Goal: the thickness of a film with (10-10) faces at which CoPdO2 (R-3m) has a density of states near the Fermi level of 0.82 states/eV per atom, within 0.02 states/eV per atom. Calculations with PBE in VASP 6.6.1. Settings other than 4.1, 5, 5.8 and 6.6 Å cannot be run.

The first setting, 6.6 Å, gives 0.66 states/eV per atom. With the first run at an end of the range and its value too low, only one direction is left. Running 5.8 Å gives 0.75 states/eV per atom. The last step helped but fell short, so 4.1 Å is next, giving 1.00 states/eV per atom. Target bracketed by 4.1 Å and 5.8 Å. Run at 5 Å, between them: 0.81 states/eV per atom. This is within tolerance, and the search ends after four runs.